Which of these 8 crystals that contain gallium has a longitudinal speed of sound of 5.4 km/s, give or take 0.1 km/s? One candidate at a time, PET-OMat-S calculations in UPET answer that.

Based on earlier calculations, the candidates have the following mean nearest-neighbour distance:

```
candidate      structure  mean nearest-neighbour distance (Å)
Al5Ga2InAs2N6       Imm2                               2.0138
Al5Ga2InAs6P2         Pm                               2.4491
AlGaNiPd            P4mm                               2.5511
Ga6InSb4As3          R3m                               2.5924
TiGa5Cu2          I4/mmm                               2.6773
Al2GaB2N5            R3m                               1.7056
Ga8P3N5             P3m1                               2.0675
Al3GaP2N2             Pm                               2.0464
```

Earlier results for crystals that contain gallium show that those with a larger mean nearest-neighbour distance mostly have a lower longitudinal speed of sound, which helps guide the choice.

First up is AlGaNiPd, which gives 5.0 km/s. Since the result is below the target, I picked Al5Ga2InAs6P2, with a smaller mean nearest-neighbour distance of 2.4491 Å, and got 5.4 km/s. It falls within the tolerance, so the crystal has been found.